This example asks at which biaxial strain in the (100) plane the minimum direct gap of In2Au2S3O3 (C2) equals 1.090 eV, to within 0.020 eV. We answer it by calculations in VASP with PW91. The crystal structures were relaxed beforehand with PBEsol, a different method from the one used for these values. Calculations are available only at the following settings: -2, -1, 0, +1 and +2 %.

A first run at 0 % yields 0.941 eV. This is too low, and a single run does not show which way to go. So a second run is made at -2 %. It gives 1.100 eV.

With this, the target of 1.090 eV is met within the tolerance, and the search is complete. Interpolated between the runs, the value would equal 1.090 eV at about -1.87 %.